**Searching crystals that contain tin for a target band gap**

Using r2SCAN in VASP, we calculate the band gap of candidates from a set of 13 crystals that contain tin, one at a time, until one lies within 0.200 eV of 2.633 eV. Structure relaxation was done beforehand, using LDA. Each candidate comes with a known mean atomic mass, listed below.

<table>
<tr><th>candidate</th><th>structure</th><th>mean atomic mass (u)</th></tr>
<tr><td>HfSiGeSnO8</td><td>I-4m2</td><td>44</td></tr>
<tr><td>Si2SnO6</td><td>C222</td><td>30</td></tr>
<tr><td>CaCdSn</td><td>P-62m</td><td>90</td></tr>
<tr><td>YSn3</td><td>Cu3Au type</td><td>111</td></tr>
<tr><td>Mg2GeSnO6</td><td>R3</td><td>34</td></tr>
<tr><td>SiGe2Sn</td><td>P2</td><td>73</td></tr>
<tr><td>Sr2TiSnO6</td><td>P4/mmm</td><td>44</td></tr>
<tr><td>Si2Sn</td><td>P3m1</td><td>58</td></tr>
<tr><td>SiGeSn2</td><td>Pmm2</td><td>85</td></tr>
<tr><td>SnPbBi2</td><td>R3m</td><td>186</td></tr>
<tr><td>MgSn2O4</td><td>Imma</td><td>47</td></tr>
<tr><td>WSnO5</td><td>Amm2</td><td>55</td></tr>
<tr><td>SrCaTi4Sn2O12</td><td>I4/mmm</td><td>37</td></tr>
</table>

Among crystals that contain tin, a higher mean atomic mass mostly goes with a smaller band gap, according to earlier results. That helps us decide which candidate to try. We start with SnPbBi2, which gives 0.000 eV. Too low. We pick CaCdSn, whose mean atomic mass is lower at 90 u, and obtain 0.000 eV. To bring the result up, we choose Mg2GeSnO6, whose mean atomic mass of 34 u is lower. Its result is 4.115 eV. Fitting a straight line to the last two results gives a mean atomic mass of about 54 u. The best match left is WSnO5 (55 u), which comes out at 0.232 eV. The value is below the target, so we go to a lower mean atomic mass. SrCaTi4Sn2O12, with 37 u, gives 1.565 eV. After five runs, the search ends without a match. Going by the results so far and the rule we used to choose candidates, the crystal we want should have a mean atomic mass between 34 u and 37 u, but none of the untried candidates falls in that range. The closest result was the one for SrCaTi4Sn2O12, at 1.565 eV.